Finding the biaxial strain in the (001) plane for a set density in AgAuF4 (I4/mcm)

The search varies the biaxial strain in the (001) plane until the density of AgAuF4 (I4/mcm) matches 6.85 g/cm³ within 0.01 g/cm³, using PET-OMat-S+D3(BJ) in UPET 0.3.1. Runs are possible at -2, -1, 0, +1 and +2 % only.

At 0 %, the first calculation gives 6.99 g/cm³. The current value is too high. It is known that stretching a crystal usually lowers its density. This points the search to +1 %, and the run there gives 6.92 g/cm³. The last two runs, joined by a straight line, point to about +2.0 %. The search takes +2 %, the nearest available, and obtains 6.85 g/cm³. This result is close enough to 6.85 g/cm³, and the search ends after three runs.

The table that follows collects the runs described above in chronological order.

```
strain (%)  density (g/cm³)
0                      6.99
1                      6.92
2                      6.85
```